## Tuning the mean nearest-neighbour distance of ThGeO4 (I4_1/amd) by strain along [100] under uniaxial stress

At which strain along [100] under uniaxial stress does the mean nearest-neighbour distance of ThGeO4 (I4_1/amd) come to 1.845 Å, within 0.001 Å? Calculations with PBEsol in VASP are used to answer this. Results can be obtained for -3, -2, -1 and 0 %, and for no setting in between or beyond.

A first run at 0 % yields 1.861 Å. The last result is too high. Given that stretching a crystal usually moves its atoms apart, the search moves to -1 %. This setting yields 1.855 Å. The linear estimate from the last two runs is about -2.7 %. The closest setting that can be run is -3 %, and it gives 1.845 Å. The result lies close enough to the target of 1.845 Å, so no further run is needed.